**A search among crystals of the NiAs type for a given maximum atomic spin moment**

The task is to find, among 15 crystals of the NiAs type, one with a maximum atomic spin moment of 3.35 μB ± 0.09 μB. Candidates are calculated one by one with PBE in GPAW.

Earlier calculations provide the density of states near the Fermi level of every candidate. The table shows them.

```
candidate  DOS within 0.2 eV of the Fermi level (states/eV per atom)
MnBi                                                            0.49
FeO                                                             0.59
CoCu                                                            0.91
MnN                                                             0.75
ZnCo                                                            1.05
CrSe                                                            0.58
AlCo                                                            0.83
CrAs                                                            0.59
FeAs                                                            0.95
MnP                                                             0.81
FeGe                                                            0.51
FeN                                                             0.55
CrSb                                                            0.56
CoRh                                                            1.37
CoIr                                                            1.39
```

Among crystals of the NiAs type, those with a higher density of states near the Fermi level mostly have a smaller maximum atomic spin moment. Earlier results show this. The search uses it. The search starts with MnN, whose maximum atomic spin moment is 2.00 μB. The value is too low. So the next pick is MnBi, whose density of states near the Fermi level is lower, at 0.49 states/eV per atom. It gives 3.41 μB. This is the crystal that was sought. The search ends.